### Biaxial strain in the (001) plane required for a target maximum zone-centre phonon frequency without LO shift in CsCdCl3 (cubic perovskite)

The question was at which biaxial strain in the (001) plane the maximum zone-centre phonon frequency without LO shift of CsCdCl3 (cubic perovskite) reached 243 cm⁻¹, within 1 cm⁻¹. It was answered with PBEsol calculations in VASP. Runs were available for 0, +1, +2 and +3 %, and only for these.

At 0 %, the starting point, the result was 235 cm⁻¹.

The first run used a setting at one end of the range and gave a value that was too low. The search therefore moved to the only side left and tried +1 %, which gave 243 cm⁻¹.

This was within the tolerance, and the search ended after two runs.